# Finding the pressure that gives GeSb2Se4 (I-4m2) the lattice parameter a we want

We run MACE 0.3.16 with MACE-MPA-0 on GeSb2Se4 (I-4m2) and change the pressure until the lattice parameter a lands on 5.7068 Å, within 0.0020 Å. The settings we can actually compute are 0, 0.5, 1 and 1.5 GPa, and that is the full list.

The first run, at 0.5 GPa, gives 5.7220 Å. Right now we are too high. Here the physics helps: pressure usually shortens the lattice parameters. That points us to 1.5 GPa, which gives 5.6903 Å. Fitting a straight line to the last two results, we land at roughly 0.98 GPa. The closest setting is 1 GPa, and there we get 5.7059 Å. This one lands close enough to 5.7068 Å, inside the tolerance, and the search ends.